**Screening of crystals of space group Fm-3m for a specified refractive index**

This memo sets out a search among 11 crystals of space group Fm-3m for a refractive index of 1.788 within 0.030, calculating one candidate at a time with PBE in VASP 6.6.1.

Previous calculations provide the band gap for each candidate, as follows.

```
candidate  band gap (eV)
Cs2PtBr6           1.420
Na2NiF6            1.524
LiLaSn2O6          1.401
K2TiCl6            2.108
Rb2TiCl6           2.170
SrTi2SnO6          1.517
Ba2ZrPbO6          1.916
RbKZn2F6           3.638
Sr2AlSbO6          1.851
K2SiF6             7.198
Cs2PdCl6           1.445
```

Earlier results for crystals of space group Fm-3m show that those with a larger band gap mostly have a lower refractive index. This guides the choice of candidates.

First candidate: LiLaSn2O6, giving a refractive index of 2.141. Since the value is too high, the search moves to a larger band gap and takes Rb2TiCl6 (2.170 eV), which yields 1.755. The last two results, joined by a straight line, point to a band gap of about 2.104 eV. K2TiCl6, with 2.108 eV, is the closest remaining candidate and gives 1.790. This crystal meets the requirement, and no further candidates need checking.